# Finding the pressure at which BaZrAg2Te4 (Cmm2) reaches a set minimum direct gap

I want the pressure at which BaZrAg2Te4 (Cmm2) has a minimum direct gap of 1.44 eV, to within 0.02 eV. The runs are PBE calculations in GPAW 26.7.0. Runs are possible at 0, 1, 2 and 4 GPa only, so I have to work with those points.

Run 1, at 4 GPa, gives 1.05 eV. Result of the first run too low, and that run used the extreme setting at its end of the range. So I can only move one way. 1 GPa gives 1.48 eV. The target is bracketed by 1 GPa and 4 GPa. Next run at 2 GPa: 1.43 eV. That is inside the tolerance, and I need no further runs.